To determine the biaxial strain in the (111) plane that gives Cr3PtN (Pm-3m) a volume per atom of 11.64 Å³ (within 0.03 Å³), I performed calculations with PBE in GPAW 26.7.0. The available data are limited to the settings 0, +1.2, +2.4 and +3.6 %.

At 0 %, the starting point, the result is 11.31 Å³.

It is known that stretching a crystal usually gives it more volume. With the current value too low, this points me towards +2.4 %, where the result is 11.65 Å³.

This meets the target of 11.64 Å³ within the tolerance, which concludes the search.

Interpolation between the calculated points places exactly 11.64 Å³ at approximately +2.33 %.